We run Elk with LDA on P (R-3m) and change the biaxial strain in the (0001) plane until the Fermi velocity lands on 7.0 ×10⁵ m/s, within 0.1 ×10⁵ m/s. The structures we start from come out of an earlier relaxation with r2SCAN+D3(BJ), not with the method used here. We can only run calculations at -3, -2, -1 and 0 %, so those are the settings we have to work with.

We start at −1 % and get 6.5 ×10⁵ m/s. That lands below the target. To see which way to go, we run a second time at −3 % and get 7.5 ×10⁵ m/s. We take a linear estimate through the last two runs: about −2.0 %. The nearest available setting, −2 %, gives 7.0 ×10⁵ m/s. Close enough: the result sits within the tolerance, so the search ends here.